**Which of the crystals of space group R32 has the wanted c-axis product of resistivity and mean free path**

The task is to find, among 9 crystals of space group R32, a crystal with a c-axis product of resistivity and mean free path of 22.318 ×10⁻¹⁶ Ω m², within 1.000 ×10⁻¹⁶ Ω m². We calculate the c-axis product of resistivity and mean free path for one candidate after another, with PBE in VASP. For reference, we list the volume per atom of each candidate. These values come from earlier calculations.

| candidate | volume per atom (Å³) |
|---|---|
| VCr2N3 | 8.25 |
| W2MoC3 | 10.51 |
| Ni3Se2 | 15.32 |
| ZrBe5 | 11.69 |
| VMo2N3 | 9.69 |
| V3S2 | 14.37 |
| Ni3S2 | 13.51 |
| VW2N3 | 9.82 |
| Ti3S2 | 16.56 |

For crystals of space group R32, earlier results suggest a simple trend: the volume per atom and the c-axis product of resistivity and mean free path tend to rise together, so a larger volume per atom mostly means a larger c-axis product of resistivity and mean free path. We let this trend guide the search.

1. The first candidate is VCr2N3, and its c-axis product of resistivity and mean free path comes out as 6.026 ×10⁻¹⁶ Ω m².
2. That lies below the target, so we look for a larger volume per atom. The choice is ZrBe5, whose volume per atom is 11.69 Å³, and the result is 21.949 ×10⁻¹⁶ Ω m².

This crystal is the one we were looking for, so the search ends here.